The question was which of 12 crystals that contain vanadium had a mean nearest-neighbour distance of 2.0401 Å, within 0.0300 Å. The mean nearest-neighbour distance was calculated for one candidate at a time with vdW-DF-cx in SIESTA 5.4.2.

The mean atomic mass of each candidate was already known and is listed in the following table.

```json
[
  {"candidate": "VN (P4/nmm)", "mean atomic mass (u)": 32},
  {"candidate": "Na2V3TeS6 (P-62m)", "mean atomic mass (u)": 43},
  {"candidate": "HfVW2S8 (Pmm2)", "mean atomic mass (u)": 71},
  {"candidate": "VW2MoS8 (Pmm2)", "mean atomic mass (u)": 64},
  {"candidate": "TaV (Cmmm)", "mean atomic mass (u)": 116},
  {"candidate": "VS2 (CdI2 type)", "mean atomic mass (u)": 38},
  {"candidate": "Ta2VC3 (P-6)", "mean atomic mass (u)": 75},
  {"candidate": "VPtTe2S2 (P2/m)", "mean atomic mass (u)": 94},
  {"candidate": "VB2 (P6/mmm)", "mean atomic mass (u)": 24},
  {"candidate": "ZrTiV4Si12 (P2)", "mean atomic mass (u)": 38},
  {"candidate": "VAlBi (P3_112)", "mean atomic mass (u)": 96},
  {"candidate": "TaVO5 (P2_1/m)", "mean atomic mass (u)": 45}
]
```

For crystals that contain vanadium, a higher mean atomic mass had mostly coincided with a larger mean nearest-neighbour distance in earlier results, so candidates were selected with this in mind.

1. The search began with VW2MoS8, which gave 2.3890 Å.
2. The result was too high. A candidate with a lower mean atomic mass was therefore chosen, VN at 32 u, and it gave 2.0349 Å.

This crystal met the target within the tolerance, which concluded the search after two runs.